It was to be determined at which pressure the lattice parameter c of Si5GeC6 (P3m1) comes to 15.141 Å within 0.007 Å. Calculations were performed with UPET 0.3.1 at the PET-MAD-S 1.6 level. Only the settings 0, 2, 4 and 6 GPa can be used for the runs.

The starting point was 0 GPa, for which 15.240 Å was found. A value that is too high has been obtained up to this point. Since pressure usually shortens the lattice parameters, the setting 4 GPa is selected next, and the result is 15.142 Å. The target of 15.141 Å is thus met within the tolerance, and the search is ended after two runs.